The question is which of 10 crystals that contain cadmium has a mean nearest-neighbour distance of 1.9999 Å, within 0.0300 Å. The mean nearest-neighbour distance is calculated with SevenNet-l3i5 in SevenNet, one candidate at a time. What is known beforehand is the mean atomic mass of each candidate, as given below.

```
candidate            mean atomic mass (u)
ZnCdHg4Te3Se3 (Cm)                 133.32
AlInCdO4 (R3m)                      45.46
Zn2CdSnO4 (C2/m)                    53.23
Mg2Zn3CdO6 (R3)                     37.76
Mg2ZnCdSe4 (P4/mmm)                 67.79
CdCu2SiS4 (Pmn2_1)                  49.48
CdTe (wurtzite)                    120.00
MgCd5Se3S3 (P3m1)                   76.62
BeCd5Se3S3 (P3m1)                   75.35
Ca2ZnCdSe4 (P4/mmm)                 71.73
```

The choice is guided by earlier results for crystals that contain cadmium, in which the mean atomic mass and the mean nearest-neighbour distance mostly rise together. Starting with MgCd5Se3S3, the calculation gives 2.5892 Å. To bring the result down, a crystal with a lower mean atomic mass is needed, and Mg2Zn3CdO6, with a mean atomic mass of 37.76 u, gives 2.0109 Å. This meets the target of 1.9999 Å within the tolerance, so this crystal is the match, after two runs.